Which biaxial strain in the (001) plane gives Na3VO4 (I-42m) a minimum direct gap of 3.879 eV, to within 0.006 eV? We find out by calculating with PBE in the unnamed plane-wave code. Here the calculations cover 0, +0.8, +1.6 and +2.4 % and no other settings.

We start at 0 % and get 4.002 eV. Starting at an end of the range, we get a value that is too high. That leaves one direction to search in. +0.8 % comes next and gives 3.967 eV. Fitting a straight line to the last two results, we land at roughly +2.81 %. The closest setting is +2.4 %, and there we get 3.875 eV. This one lands close enough to 3.879 eV, inside the tolerance, and the search ends.

Here are all the runs we just went through, in the order we made them.

| strain (%) | minimum direct gap (eV) |
|---|---|
| 0 | 4.002 |
| 0.8 | 3.967 |
| 2.4 | 3.875 |